### Selecting from crystals of two elements by minimum optical phonon frequency

SevenNet-l3i5+D3(BJ) calculations in SevenNet, one candidate at a time, are used to find which of 14 crystals of two elements has a minimum optical phonon frequency of 29 cm⁻¹ to within 5 cm⁻¹.

Known volumes per atom of the candidates, from earlier calculations:

| candidate | structure | volume per atom (Å³) |
|---|---|---|
| InTe | P-6m2 | 34.933 |
| MgI2 | R-3m | 33.864 |
| SiBr3 | C2/m | 33.728 |
| InTe | R3m | 34.944 |
| MoS2 | P6_3/mmc | 17.443 |
| NaN3 | R-3m | 14.473 |
| SiO2 | P3_121 | 12.616 |
| PtS2 | CdI2 type | 17.679 |
| ZnO | wurtzite | 12.153 |
| SnO2 | rutile | 12.404 |
| Ga2O3 | R3m | 10.442 |
| As2S3 | C2/m | 20.205 |
| Bi2Te3 | R-3m | 33.553 |
| In2O3 | R3m | 13.759 |

In earlier results for crystals of two elements, volume per atom and minimum optical phonon frequency mostly move in opposite directions: a larger volume per atom goes with a lower minimum optical phonon frequency. The next candidate is chosen on that basis.

Run 1, PtS2: 241 cm⁻¹. Too high, so a crystal with a larger volume per atom is next: InTe (R3m) (volume per atom 34.944 Å³). It gives 28 cm⁻¹. This crystal is the one that was looked for, and the search ends.